Selecting a crystal with a target maximum zone-centre phonon frequency without LO shift from crystals of space group Fmmm

We searched 12 crystals of space group Fmmm for a crystal whose maximum zone-centre phonon frequency without LO shift equals 186 cm⁻¹ to within 8 cm⁻¹, calculating one candidate at a time with PET-OMat-S in UPET. The volume per atom of each candidate, known from earlier calculations, is listed below.

```
candidate  volume per atom (Å³)
Re2W                     15.494
Fe2Co3Ni3                10.993
Nb3Al7Pt2                16.164
CaBiI                    34.937
Mn7FeNi8                 12.274
Fe2Ru                    12.750
Ta2NbAl9                 16.009
Rb2Bi3                   43.812
InTlAsI                  33.468
AgW4                     16.430
TiMnB                    10.325
WMo6                     15.846
```

Earlier results for crystals of space group Fmmm showed that those with a larger volume per atom mostly had a lower maximum zone-centre phonon frequency without LO shift. This guided the choice of candidates.

1. The first candidate was Mn7FeNi8, for which the maximum zone-centre phonon frequency without LO shift came out as 266 cm⁻¹.
2. Since the value exceeded the target, the next candidate had a larger volume per atom. This was AgW4 (16.430 Å³), which gave 200 cm⁻¹.
3. The next candidate, InTlAsI, was chosen for its larger volume per atom of 33.468 Å³, because the previous value was too high. It gave 203 cm⁻¹.
4. The result for InTlAsI moved away from the target, against the rule of thumb, so the volume per atom did not determine the outcome by itself. The search continued. As the last result was too high, the search moved to a larger volume per atom and took CaBiI (34.937 Å³), giving 186 cm⁻¹.

This matched the target of 186 cm⁻¹ within the tolerance, so this crystal was the one being looked for.